This brief seeks the biaxial strain in the (100) plane that brings the mean nearest-neighbour distance of Si3GeSeN4O (P1) to 1.7697 Å within 0.0010 Å, using r2SCAN in the unnamed plane-wave code. Only the following settings can be calculated: -1.5, -0.75, 0, +0.75 and +1.5 %.

A first run at 0 % yields 1.7652 Å. +0.75 % is chosen next because the value is too low and stretching a crystal usually moves its atoms apart. It gives 1.7698 Å.

The result is close enough to the target, and no further runs are needed. Between the runs, exactly 1.7697 Å corresponds to about +0.734 % by interpolation.